Which of 10 sheets that contain chlorine reaches an electron affinity of 6.299 eV, within 0.100 eV? To answer this, the electron affinity is calculated with r2SCAN+D3(BJ) in VASP 6.6.1, one candidate after another. Earlier calculations have already provided the band gap for every candidate, and these values are collected below.

| candidate | form | band gap (eV) |
|---|---|---|
| AlClO | 2 layers | 6.883 |
| BiClO | single layer | 3.213 |
| AlCl3 | single layer | 6.347 |
| ZnGeCl6 | single layer | 3.122 |
| MgCl2 | 4 layers | 6.655 |
| BeCl2 | single layer | 6.570 |
| AgBiCl2O | single layer | 1.371 |
| InSb2S4Cl | 2 layers | 1.852 |
| CuCl2 | 2 layers | 0.735 |
| ScCl3 | 2 layers | 4.320 |

Earlier results for sheets that contain chlorine show that those with a larger band gap mostly have a smaller electron affinity, and this trend guides the choice of candidates. For the first candidate, ScCl3, the result is 4.212 eV. Because the value is below the target, AgBiCl2O is tried next, since its band gap of 1.371 eV is smaller. It returns 3.595 eV. This result for AgBiCl2O departs from the expected trend and moves away from the target, a sign that other factors besides the band gap play a part. The search is therefore continued. With the value too low, the next choice is CuCl2, which has a smaller band gap of 0.735 eV and gives 6.358 eV. It follows that this is the crystal being looked for, found after three runs.